The aim here is to find the uniaxial strain along z at which Sn (diamond) has a pressure of 0.7 GPa, within 0.1 GPa. The pressure was calculated with PBEsol in the unnamed plane-wave code. Runs could be performed only at -3, -2.5, -2, -1.5, -1, -0.5, +0.5, +1, +1.5, +2, +2.5 and +3 %.

We started at −1 %, which gives 0.4 GPa. At this point the value is too low. It is known that stretching a crystal lowers the pressure in it. Following this, we chose −1.5 %, which gives 0.7 GPa. This value is close enough to the target of 0.7 GPa, and no further runs are needed.